### Screening crystals with the cubic perovskite structure that contain fluorine for a target Debye temperature

The search covers 9 crystals with the cubic perovskite structure that contain fluorine. Sought: a Debye temperature of 295.6 K within 7.0 K, calculated with r2SCAN in the unnamed code, one candidate per run. Mean nearest-neighbour distance of each candidate, from earlier calculations:

| candidate | mean nearest-neighbour distance (Å) |
|---|---|
| NaMgF3 | 2.1047 |
| CsSnF3 | 2.5624 |
| RbMnF3 | 2.2876 |
| KMnF3 | 2.2610 |
| RbCdF3 | 2.3906 |
| KZnF3 | 2.1908 |
| KCdF3 | 2.3745 |
| KNiF3 | 2.1702 |
| KPdF3 | 2.2942 |

Among crystals with the cubic perovskite structure that contain fluorine, those with a larger mean nearest-neighbour distance have mostly had a lower Debye temperature in earlier results. The choice follows this trend.

1. For KZnF3, calculated first, the result is 440.9 K.
2. Since the value is above the target, KCdF3 follows, with its larger mean nearest-neighbour distance of 2.3745 Å. It gives 315.8 K.
3. The last two results, joined by a straight line, place the target near a mean nearest-neighbour distance of 2.4042 Å. Of the remaining candidates, RbCdF3 (2.3906 Å) is closest. Result 299.4 K.

That matches the target within tolerance. The search ends with this crystal.